This entry searches for the biaxial strain in the (001) plane at which the volume per atom of Rb4FeSbCl12 (P4/mmm) is 30.5 Å³, allowing 0.1 Å³. PBE calculations in VASP supply the values. Runs are possible only at the following settings: -3, -2, -1 and 0 %.

I start at 0 %, which gives 31.1 Å³.

The value so far is too high. Since stretching a crystal usually gives it more volume, the next run moves to -2 %, which gives 30.5 Å³. That is close enough to the target of 30.5 Å³, and the search stops after two runs.